Which of the 11 crystals that contain scandium reaches an elastic constant C13 of 35 GPa, within 3 GPa? To answer this, LDA calculations in CP2K are run for one candidate at a time. Earlier calculations give the formation energy of each candidate, as listed below.

| candidate | structure | formation energy (eV/atom) |
|---|---|---|
| ScAlN2 | R-3m | -1.96 |
| Sc2Ge2Te5 | P-3m1 | -0.71 |
| ScSbSe3 | R3m | -0.98 |
| ScAlSb2O6 | R3m | -2.42 |
| Sc2TeSe2 | R3m | -1.57 |
| ScZnInO4 | R3m | -2.45 |
| Sc2SeO2 | I4/mmm | -3.20 |
| LaSc2S4I | P4/mmm | -1.96 |
| Sc2Te2Se | R3m | -1.40 |
| ScBSe3 | I-4m2 | -0.72 |
| KScTe2 | R-3m | -1.34 |

For crystals that contain scandium, earlier results point to a link: a higher formation energy usually comes with a lower elastic constant C13. The search uses this as a guide.

The search opens with Sc2Te2Se, which gives 15 GPa. The value lies below the target, so the search turns to a lower formation energy and takes LaSc2S4I, at -1.96 eV/atom. This gives 38 GPa. This crystal is the one the search was looking for, found after two runs.